This section describes a search for the share of La replaced by Sc that brings the volume per atom of LaSiGe (I-4m2) to 21.039 Å³, within a tolerance of 0.200 Å³. All runs used PBE in VASP. The setting can take only the values 0, 25, 50, 75 and 100 %, and no other values were available for the calculations.

At 75 %, the first calculation yields 19.847 Å³. This lies below the target. To learn in which direction the value changes, a second run was made at 100 %, giving 18.782 Å³.

The linear estimate based on the last two runs is about 47 %. At 50 %, the nearest setting available, the result is 21.018 Å³. This is within the tolerance, so the search is complete.